In this example we search among 15 crystals that contain tellurium. The goal is a mean nearest-neighbour distance of 3.0758 Å, within 0.0200 Å. We run LDA calculations in SIESTA, one candidate after another. The table below lists the mean atomic mass of every candidate. These values are already known.

```
candidate,structure,mean atomic mass (u)
Sn3Te2Se,P-3m1,115.05
InTlTe2,I4/mcm,143.60
Pt2Te3S,P3m1,134.17
Mg2TeS,P-6m2,52.07
AuGe2SbTe5,P3m1,122.44
Mg2Zn3TeS4,R3m,50.06
Bi7SbTe12,R3m,155.79
MgAg2GeTe4,I-4,102.88
Cd2Sb2Te5,P-3m1,122.93
NbWTeS3,P3m1,83.42
ScSb3Te5S,R3m,108.03
ZrHfTe2Se2,Pm,113.81
Hf2W2Te6SeS,Pm,133.44
Pt2TeSe3,P3m1,125.78
AlGaCu2Te4,I-4,91.77
```

We can use earlier results for crystals that contain tellurium. In these, a higher mean atomic mass usually comes with a larger mean nearest-neighbour distance. So the mean atomic mass helps us choose. We start with Pt2TeSe3. The calculation gives 2.5955 Å. The value lies below the target. The next candidate should have a higher mean atomic mass. Bi7SbTe12 has 155.79 u, and it gives 3.0726 Å. This crystal fits. The search is over.